A search over biaxial strain in the (001) plane for the wanted in-plane stress of BaAl4PbTe8 (P422)

The goal is an in-plane stress of −1.543 GPa for BaAl4PbTe8 (P422), within 0.100 GPa. We look for the biaxial strain in the (001) plane that gives it. The runs use PBE in GPAW. There are runs at -3, -1.5, +1.5 and +3 %. Those are the only settings we can use.

First try: +1.5 %. That gives 0.644 GPa. The value came out too high. What we know is that more stretching needs more tensile stress. So −1.5 % is the sensible next step. It gives −0.710 GPa. The last two runs define a straight line. That line reaches the target around −3.3 %. So we go to −3 %, which gives −1.552 GPa. This meets the target −1.543 GPa within the tolerance. No more runs are needed.